A search among crystals that contain bromine for a chosen maximum zone-centre phonon frequency without LO shift

The task is to find, among 17 crystals that contain bromine, one with a maximum zone-centre phonon frequency without LO shift of 180.23 cm⁻¹, within 20.00 cm⁻¹. Candidates are calculated one after another with vdW-DF-cx in SIESTA. The table below gives the mean nearest-neighbour distance for each candidate, taken from earlier calculations.

| candidate | structure | mean nearest-neighbour distance (Å) |
|---|---|---|
| Ag3SBr | R3 | 2.5753 |
| AuBr | P4_2/ncm | 2.5273 |
| BiSbBr6 | C2 | 2.8572 |
| RbBr | rock salt | 3.4491 |
| Mg2AsBr | R3m | 2.5942 |
| CrSBr | Pmmn | 2.4155 |
| VInP2Br2 | P-6m2 | 2.6230 |
| AgAsBr4 | C2/m | 2.7119 |
| Sc2H3Br3 | R32 | 2.2303 |
| Cs5Br2Cl3 | Cmmm | 3.5552 |
| Sc2Br3F3 | R3 | 2.2710 |
| InBrO | Pmmn | 2.3459 |
| Mg2PBr | R3m | 2.5271 |
| Ba2Br2O | Ibam | 2.8275 |
| CaBr2 | Pnnm | 2.8907 |
| CuAuIBr | Pmm2 | 2.5798 |
| AlAuBrN | R3m | 2.1466 |

Among crystals that contain bromine, a larger mean nearest-neighbour distance has mostly gone with a lower maximum zone-centre phonon frequency without LO shift in earlier results. This guides which candidate to try next.

1. The search begins with CrSBr, for which the maximum zone-centre phonon frequency without LO shift is 366.26 cm⁻¹.
2. Since the result is above the target, the next candidate should have a larger mean nearest-neighbour distance. We choose VInP2Br2 (2.6230 Å), which gives 432.90 cm⁻¹.
3. The result for VInP2Br2 moved away from the target, against the rule of thumb, so the mean nearest-neighbour distance is not the only factor. We continue the search. Because the last result is too high, the next choice is BiSbBr6, a crystal with a larger mean nearest-neighbour distance (2.8572 Å). It gives 184.54 cm⁻¹.

This crystal meets the target within the tolerance, and no further candidates need to be checked.